## Finding the biaxial strain in the (100) plane at which SrSnO3 (Imma) reaches a chosen band gap

We want to know the biaxial strain in the (100) plane for which the band gap of SrSnO3 (Imma) comes to 3.901 eV within 0.040 eV. Calculations with LMBJ, carried out in VASP, will tell us. The structures entering these calculations come from an earlier relaxation with HSE06. You are limited to the settings -2, -1, 0, +1 and +2 %, and no runs can be made at values in between.

A first run at +1 % gives a value of 3.431 eV. Because the result is too low and a single run says nothing about the direction, we add a run at −1 %. The result is 3.761 eV. Fitting a straight line through the last two runs, we expect the target at about −1.8 %, so the next run is at −2 %, the nearest possible setting. It gives 3.920 eV. Since the value now falls within the tolerance, no further runs are needed, and the search finishes after three runs.